# Biaxial strain in the (001) plane required for a target volume per atom in Rb3Na2Br5 (I4/mmm)

The question is which biaxial strain in the (001) plane brings the volume per atom of Rb3Na2Br5 (I4/mmm) to 40.50 Å³, within 0.10 Å³. Calculations with PBE in VASP 6.6.1 answer it. Runs are available only at 0, +1.5, +3 and +4.5 %.

Starting at +3 %, the calculation gives 39.58 Å³.

Stretching a crystal usually gives it more volume. With the value too low, the next run uses +4.5 % and gives 40.54 Å³.

The target is 40.50 Å³, and this result is within tolerance. The search ends after two runs.

By interpolation, the value 40.50 Å³ is reached at about +4.44 %.